Identifying a crystal with a prescribed effective electron mass among crystals of two elements

To find a crystal among 12 crystals of two elements whose effective electron mass equals 0.37 mₑ within 0.02 mₑ, we calculated the effective electron mass candidate by candidate using LDA in GPAW. Structural relaxation had been carried out separately with PBEsol before the properties were computed.

The candidates and their minimum direct gap, taken from earlier calculations, are summarised in the following table.

| candidate | minimum direct gap (eV) |
|---|---|
| MgF2 (P3_121) | 6.3 |
| MgSe (rock salt) | 2.4 |
| SnO2 (I4_1/amd) | 1.8 |
| SnO2 (C222_1) | 2.1 |
| Al2Te3 (R3) | 0.6 |
| P2O5 (Fdd2) | 5.3 |
| TlCl (rock salt) | 2.0 |
| Al2O3 (C2/m) | 4.9 |
| Al2Se3 (R3) | 1.0 |
| SrSe (rock salt) | 2.6 |
| ZnSe (wurtzite) | 1.1 |
| GeO2 (P3_221) | 3.4 |

Earlier results for crystals of two elements link a larger minimum direct gap to a larger effective electron mass in most cases, and this tendency served as a guide in choosing among them.

For the first candidate, MgF2, we obtain an effective electron mass of 2.50 mₑ. The value exceeds the target, and we therefore selected Al2Te3, whose minimum direct gap of 0.6 eV is smaller. Its calculation gives 0.15 mₑ. A straight line through the last two results puts the target at a minimum direct gap of about 1.1 eV. Of the candidates left, ZnSe comes nearest, with 1.1 eV. It gives 0.09 mₑ. The value for ZnSe departs further from the target, against the expected trend, so the minimum direct gap evidently does not determine the outcome on its own. We nevertheless continued the search. As the value lies below the target, the search continued with SnO2 (I4_1/amd), which has a larger minimum direct gap of 1.8 eV and gives 0.22 mₑ. A straight line through the last two results puts the target at a minimum direct gap of about 2.6 eV. Of those left, SrSe comes nearest (2.6 eV), and it gives 0.37 mₑ. With agreement within the tolerance, this crystal is the one sought, found after five runs.